Calculations with HSE06 in the unnamed code were used to find the share of Co replaced by Rh at which the lattice parameter c of Al2CoRu (P4/mmm) is 5.87 Å, within 0.01 Å. There are no runs outside 0, 33.3, 66.7 and 100 %, so intermediate settings cannot be checked.

At 100 % the result is 5.92 Å. Too high at the extreme setting means the remaining settings are all on one side. The next run uses 33.3 % and returns 5.82 Å. A straight-line estimate through the last two runs gives about 67 %. Running the nearest setting, 66.7 %, yields 5.87 Å. The target was 5.87 Å, and this result is within the tolerance, which ends the search.